The task: find the biaxial strain in the (001) plane at which Ge3Sn2Te3Se2 (Cm) has a strain normal to the plane of −0.742 %, within 0.200 %. We calculate with PBEsol in VASP 6.6.1. We restrict the search to -3, -1.5, +1.5 and +3 %, since these are the only settings at which a run is possible.

The first run, at −1.5 %, gives 0.853 %. The value so far is too high. Since a crystal that is stretched in a plane usually gets thinner across it, we move to +3 %, which gives −1.154 %. A straight line through the last two runs reaches the target at about +2.1 %. The nearest available setting is +1.5 %, which gives −0.629 %. We are now within the tolerance, so no further run is needed. The search takes three runs in total.

For reference, the table sets out all the runs so far, from first to last.

```
strain (%)  normal strain (%)
−1.5                    0.853
3                      −1.154
1.5                    −0.629
```